## Searching among crystals that contain nitrogen for a given band gap

Among 9 crystals that contain nitrogen, we look for one with a band gap of 4.2 eV, within 0.2 eV. The band gap is calculated with r2SCAN in GPAW for one candidate after another. We did not relax the structures with the same method: that step had already been done with PBEsol. The following table gives the mean atomic mass of all candidates, known before the search begins.

| candidate | structure | mean atomic mass (u) |
|---|---|---|
| Si5GeN8 | F-43m | 23.22 |
| NaSnN | P6_3mc | 51.90 |
| In2AsN | P-4m2 | 79.64 |
| Ga2PN | Cm | 46.11 |
| AlN | wurtzite | 20.49 |
| HfSi4GeN8 | I-4 | 33.97 |
| CuTeCN | R3m | 54.29 |
| GaInN2 | P3m1 | 53.14 |
| TaNbCN | R3m | 74.97 |

To choose the next candidate, we use a trend seen in earlier results for crystals that contain nitrogen: where the mean atomic mass is higher, the band gap is mostly smaller.

The first candidate is In2AsN, and its band gap comes out as 0.0 eV.

The result is below the target. We therefore try Si5GeN8, with a lower mean atomic mass of 23.22 u, and obtain 4.1 eV.

This value is within the tolerance, so this crystal is the one we wanted.